Tuning the maximum atomic spin moment of LuMnCoO4 (R3m) through the biaxial strain in the (0001) plane

For LuMnCoO4 (R3m), the biaxial strain in the (0001) plane is to be found at which the maximum atomic spin moment comes to 3.187 μB, with a tolerance of 0.005 μB. The runs are done with PBE in Quantum ESPRESSO. Runs may be carried out at -4.5, -3, -1.5 and 0 %, and at no other settings.

A starting run at 0 % yields 3.203 μB.

Too high a value was returned by the first run, made at an extreme setting. This left settings on a single side, of which −1.5 % was taken next. It gave 3.190 μB. This result is accepted, as it falls within the tolerance of the target. The search required two runs.